For SrRuO3 (I4/mcm), the biaxial strain in the (001) plane is sought at which the volume per atom equals 12.13 Å³ to within 0.01 Å³. The runs use PBEsol in VASP. Calculations can be done at -1.5, 0, +1.5 and +3 % and at no other setting.

At 0 %, the first run gives 11.92 Å³. It is known that stretching a crystal usually gives it more volume. With the current value too low, the search continues at +1.5 %, which yields 12.11 Å³. The last change went the right way without reaching the target. Continuing to +3 % gives 12.13 Å³. This is within the tolerance, and the search ends.